Using LDA in the unnamed plane-wave code, I searched for the biaxial strain in the plane normal to [111] at which the band gap of CsPbCl3 (cubic perovskite) equals 1.50 eV, within a tolerance of 0.01 eV. The calculations can only be carried out at -2.5, -2, -1.5, -1, -0.5 and 0 %, so the answer is limited to these settings.

A first run at -2 % gave a value of 1.41 eV.

This value is too low. As one run does not show which way to go, I tried -1.5 % next, which gave 1.44 eV.

Drawing a straight line through the last two results, one arrives at about -0.50 %. The closest setting available is -0.5 %, and it gave 1.50 eV.

As this is within the tolerance, no further runs were needed. The search took three runs in total.